Finding the share of F replaced by Cl that gives LiF (rock salt) the wanted electronic permittivity

This page tracks a search: what share of F replaced by Cl brings the electronic permittivity of LiF (rock salt) to 2.60, to within 0.05? The calculations use PBEsol in the unnamed plane-wave code. We pick the answer from 0, 25, 50, 75 and 100 %, because those are the only settings we can run.

We start at 75 % and get 2.84.
This is too high, and one run does not show which way to go, so we try 100 % next. It gives 3.07.
A straight line through the last two runs reaches the target at about 49 %. The nearest available setting is 50 %, which gives 2.61.
With this result inside the tolerance, the search is complete.